The question was at which thickness of a film with (010) faces Al3InSb2P2 (Cm) would have an ionisation energy of 5.14 eV, to within 0.01 eV. Calculations with PBE in the unnamed plane-wave code were used to answer it. Because runs were possible at 4.2, 6.3, 8.4 and 10.6 Å only, the search was restricted to this set of settings.

At 8.4 Å, the first calculation gave 5.18 eV. The value was above the target. Since one run could not show the direction, a second run was made at 10.6 Å, which gave 5.14 eV. As this was close enough to 5.14 eV, the search was finished.